The volume per atom of Al2Mo (P4/mmm) is to reach 19.431 Å³, within 0.040 Å³, by choice of the biaxial strain in the (001) plane. Runs use r2SCAN in the unnamed plane-wave code. The available settings are limited to -1.5, -0.75, 0, +0.75 and +1.5 %.

A first run at 0 % yields 18.960 Å³. So far the result is too low, and because stretching a crystal usually gives it more volume, the search moves to +0.75 %: 19.182 Å³. A linear estimate through the last two results gives about +1.59 %. Nearest available is +1.5 %: 19.409 Å³. That is close enough to the target, so the search stops here.

The following table collects the runs in the sequence in which they were performed.

| strain (%) | volume per atom (Å³) |
|---|---|
| 0 | 18.960 |
| 0.75 | 19.182 |
| 1.5 | 19.409 |